The question is which biaxial strain in the (110) plane gives TiTaRu2 (P4/mmm) a strain normal to the plane of 1.6 %, to within 0.2 %, and it is answered by AM05 calculations in VASP. Calculations are available only at -2, -1, +1 and +2 %, so the answer has to be chosen from among these settings.

A first calculation at +1 % yields −1.0 %. The result up to now is too low. It is known that a crystal that is stretched in a plane usually gets thinner across it, so the setting should be changed in that sense, and we therefore try −2 %, obtaining 2.3 %.

On a straight line through the last two points, the target lies at about −1.4 %. The closest setting we can use is −1 %, and there the result is 1.1 %. The search therefore stops without success. The results for −2 % and −1 %, two neighbouring settings, enclose 1.6 %, but neither is within the tolerance. We report −1 % as the closest, with 1.1 %, and note that a straight line between the two results reaches the target at about −1.4 %.